Among 9 calcium vacancies, which one reaches a defect formation energy of 7.32 eV, within 0.40 eV? Candidates are calculated one by one with PBE in Quantum ESPRESSO. Here is the outward shift of the neighbours for each candidate, taken from earlier calculations:

| candidate | crystal structure | defect | mean outward shift of neighbours (Å) |
|---|---|---|---|
| CaZnF4 | I4_1/a | Ca vacancy, cell of 23 atoms | 0.30 |
| CaAg | Cmcm | Ca vacancy, cell of 23 atoms | 0.03 |
| SrCaCu2O4 | P4/mmm | Ca vacancy, cell of 31 atoms | 0.14 |
| CaCuO2 | P4/mmm | Ca vacancy, cell of 31 atoms | 0.15 |
| Ca2Ge | I4/mmm | Ca vacancy, +1.5% biaxial strain in the (001) plane, cell of 23 atoms | 0.11 |
| Ca2Pt3O8 | R-3m | Ca vacancy, cell of 25 atoms | 0.10 |
| CaF2 | I4/mmm | Ca vacancy, +1% biaxial strain in the (001) plane, cell of 23 atoms | 0.19 |
| Na2CaOF2 | P4/mmm | Ca vacancy, cell of 23 atoms | 0.18 |
| SrCaC2O6 | Pmc2_1 | Ca vacancy, cell of 39 atoms | 0.27 |

Among calcium vacancies, a larger outward shift of the neighbours mostly goes with a higher defect formation energy, at least in earlier results. That is a useful guide here.

First up is the Ca vacancy in SrCaC2O6, which gives 8.83 eV.

With the last result too high, the Ca vacancy in CaF2 follows (outward shift of the neighbours 0.19 Å, which is smaller), and it gives 13.49 eV.

That moved away from the target for the Ca vacancy in CaF2, so the rule based on outward shift of the neighbours clearly has limits. To bring the value down, the Ca vacancy in Ca2Pt3O8 is next, as its outward shift of the neighbours is smaller (0.10 Å). The result is 7.57 eV.

It falls within the tolerance, so the crystal has been found.